**Finding a crystal with a chosen shear modulus among crystals that contain gallium**

Among 9 crystals that contain gallium, one with a shear modulus of 11 GPa, within 2 GPa, is to be found. Candidates are calculated one by one with SevenNet-0 in SevenNet.

From earlier calculations we already know the formation energy of every candidate. These values are collected in the following table.

\begin{tabular}{lrr}
\hline
candidate & structure & formation energy (eV/atom) \\
\hline
AlGaInP3 & Imm2 & -0.42 \\
ZnGa2O4 & spinel & -1.81 \\
V2MnGa2Ni3 & Pn-3m & -0.29 \\
Sc4AlGaN6 & P4/mmm & -1.48 \\
Al2GaInSiO8 & Cm & -2.36 \\
Li2Ga2Se3S & C2 & -0.94 \\
Hf4AlGaC2 & P-6m2 & -0.75 \\
Ga2CuAgTe2Se2 & C2 & -0.37 \\
GaIn2BiSe6 & R3 & -0.38 \\
\hline
\end{tabular}

For crystals that contain gallium, earlier results suggest that the shear modulus tends to be lower when the formation energy is higher. We let this guide the search.

1. Our first choice is V2MnGa2Ni3, which gives 8 GPa.
2. Too low. We therefore choose Ga2CuAgTe2Se2, whose formation energy is lower (-0.37 eV/atom), and find 12 GPa.

This crystal meets the requirement, and we stop here after two runs.